Dependence of the density of GaIn3Sb2P2 (R3m) on biaxial strain in the (0001) plane

At which biaxial strain in the (0001) plane does the density of GaIn3Sb2P2 (R3m) come to 4.859 g/cm³, within 0.010 g/cm³? We answer this with rev-vdW-DF2 calculations in CP2K. Calculations are available only at 0, +1.2, +2.4 and +3.6 %.

The calculation at +3.6 %, the starting point, gives 4.774 g/cm³. It is known that stretching a crystal usually lowers its density. As the result was too low, the search moved to +1.2 % and obtained 4.942 g/cm³.

From the last two runs, a linear estimate puts the target at about +2.4 %. The closest available setting is +2.4 %, which gives 4.856 g/cm³. This value falls within the tolerance, and no further runs are needed.